Choosing the share of Ge replaced by Si for a set mean nearest-neighbour distance in Ge3C2 (Imm2)

This search looks for the share of Ge replaced by Si that gives Ge3C2 (Imm2) a mean nearest-neighbour distance of 2.025 Å ± 0.005 Å. The runs are made with LDA in SIESTA 5.4.2. The available settings are limited to 0, 16.7, 66.7, 83.3 and 100 %.

The first run is at 16.7 % and gives 1.998 Å. The value is too low. A single run gives no direction, so the next try is at 83.3 %. The result is 1.935 Å. This moved the result away from the target. The next run goes the other way, to 0 %, and gives 2.027 Å. This lies within the tolerance. The search ends after three runs.